Screening crystals of three elements by longitudinal speed of sound

The task: find one of 11 crystals of three elements whose longitudinal speed of sound is 6.4 km/s, within 0.2 km/s. We calculate candidates one by one with MACE-MPA-0 in MACE.

Earlier calculations give the mean nearest-neighbour distance of each candidate. The table lists them.

| candidate | structure | mean nearest-neighbour distance (Å) |
|---|---|---|
| LuYO3 | C2/m | 2.230 |
| InAlN2 | P-4m2 | 1.982 |
| Al4As3P | I-42m | 2.420 |
| CaMg9Fe2 | P6/mmm | 2.829 |
| Sc6InN7 | R-3m | 2.259 |
| LiGa4Fe6 | R-3m | 2.468 |
| LaAuS2 | Pnnm | 2.478 |
| HfTi2N3 | I4/mmm | 2.098 |
| Ta2Nb4C3 | Cm | 2.191 |
| Ga2Pd3Pt3 | Fmmm | 2.783 |
| CsNa2Sb | Heusler | 3.499 |

The choice follows a trend from earlier results for crystals of three elements: a larger mean nearest-neighbour distance mostly comes with a lower longitudinal speed of sound.

1. First we calculate Sc6InN7. We get 8.7 km/s.
2. This is too high. So we pick a crystal with a larger mean nearest-neighbour distance: CaMg9Fe2, with 2.829 Å. It gives 5.1 km/s.
3. A straight line through the two latest results points to a mean nearest-neighbour distance near 2.623 Å. The remaining candidate closest to this is LaAuS2 (2.478 Å). The calculation yields 3.2 km/s.
4. Against expectation, LaAuS2 takes us further from the target. Other factors besides the mean nearest-neighbour distance matter. We keep searching. We need a higher value, so we move to a smaller mean nearest-neighbour distance. Al4As3P has 2.420 Å and gives 6.5 km/s.

This is the crystal we are looking for, so the search ends.